The thickness of a film with (110) faces is varied until the ionisation energy of YbH2 (Pnma) lies within 0.02 eV of 5.24 eV. The ionisation energy is obtained with HSE06 in VASP. Structure relaxation had been done separately with PBEsol. Only the settings 4.4, 5.9, 7.4 and 8.9 Å are available for calculation.

At 4.4 Å, the first run yields 5.09 eV. A value that is too low at the end of the range leaves only one direction open. This was the case for the first run. The next run used 5.9 Å. The calculation gave 5.10 eV.

The last step moved toward the target without reaching it. Going further, the run at 7.4 Å gives 5.23 eV. This is within the tolerance. The search is complete.